At which biaxial strain in the (001) plane does ZnTl2GeSe4 (I-42m) reach a density of 7.242 g/cm³, within 0.020 g/cm³? This is determined by calculations with PBEsol in GPAW. No runs are provided outside the set -2, -1, 0, +1 and +2 %.

The first run, at 0 %, gives 7.143 g/cm³. Value so far: too low. Physically, stretching a crystal usually lowers its density. The search therefore moves to −1 %, with the result 7.254 g/cm³.

This is within the tolerance, and the search ends. Interpolation between runs places exactly 7.242 g/cm³ at about −0.89 %.